This section determines, by RPBE calculations in SIESTA, the strain along [001] under uniaxial stress for which the volume per atom of HfNiSi (half-Heusler) is 16.67 Å³, within 0.01 Å³. The admissible settings for a run are limited to 0, +0.75, +1.5 and +2.25 %.

At +1.5 %, the first run yields 16.62 Å³. At this stage the result was too low. It is known that stretching a crystal usually gives it more volume. Accordingly, the search moved to +2.25 %, where the calculated value was 16.68 Å³. This satisfies the tolerance. In total the search comprised two runs. An interpolation between the runs gives about +2.125 % for exactly 16.67 Å³.